Which of 10 crystals that contain aluminium reaches a minimum direct gap of 0.75 eV, to within 0.10 eV? Candidates are calculated in turn with r2SCAN+D3(BJ) in the unnamed plane-wave code. Earlier calculations give the mean nearest-neighbour distance of each candidate, listed in the table below.

| candidate | mean nearest-neighbour distance (Å) |
|---|---|
| YScAlN3 (P3m1) | 2.21 |
| Al2TeSe (R3m) | 2.55 |
| MgAl2H8 (P-3m1) | 1.63 |
| AlIn3N4 (Pm) | 2.01 |
| AlGa2Tl3Se3S3 (Cm) | 2.50 |
| Al2Bi2Te3S3 (Pm) | 2.62 |
| AlN (P6_3/mmc) | 1.90 |
| AlGa3InSb5 (R3m) | 2.66 |
| Al2GaAsP2 (Imm2) | 2.38 |
| AlBPN (P-6m2) | 1.82 |

For crystals that contain aluminium, earlier results link a larger mean nearest-neighbour distance with a smaller minimum direct gap in most cases, which indicates where to look next. First, Al2TeSe is calculated, giving a minimum direct gap of 1.85 eV. Since the result exceeds the target, the next choice is AlGa3InSb5, whose mean nearest-neighbour distance of 2.66 Å is larger. It yields 0.19 eV. A linear estimate from the last two results places the target near a mean nearest-neighbour distance of 2.62 Å. The closest remaining candidate is Al2Bi2Te3S3 (2.62 Å), which yields 0.78 eV. With this result the crystal sought is found, and no further candidates are examined.